Crystals that contain oxygen: looking for a given minimum direct gap

Our goal is a minimum direct gap of 5.1 eV, within 0.1 eV, among 8 crystals that contain oxygen. We run HSE06 in Quantum ESPRESSO 7.5 on one candidate at a time. Before running these calculations, we relaxed all structures with LDA.

We already know the mean atomic mass of all candidates. Here it is:

```
candidate   structure  mean atomic mass (u)
BaNaZrNbO6      F-43m                    44
Ca2ScTaO6      P4/mmm                    40
TiO2            Fd-3m                    27
SiO2            Fd-3m                    20
ZrTiO4          I-4m2                    34
ZrTiO4          P-4m2                    34
Ba2ScTaO6      P4/mmm                    60
BaNaZrTaO6      F-43m                    53
```

For crystals that contain oxygen, earlier results suggest that the mean atomic mass and the minimum direct gap move in opposite directions: a higher mean atomic mass mostly means a smaller minimum direct gap. The choice of candidate follows this rule.

Our first candidate, BaNaZrTaO6, gives a minimum direct gap of 4.3 eV.

The value is below the target, so we go to a lower mean atomic mass. BaNaZrNbO6, with 44 u, gives 3.8 eV.

The result for BaNaZrNbO6 breaks the rule of thumb, a reminder that the mean atomic mass is not the only factor. The search continues. We are below the target. The next crystal, ZrTiO4 (I-4m2), has a lower mean atomic mass (34 u) and gives 4.1 eV.

That is too low, so we move to a crystal with a lower mean atomic mass: TiO2, at 27 u. It gives 5.1 eV.

This crystal meets the target of 5.1 eV within the tolerance, so we stop after four runs.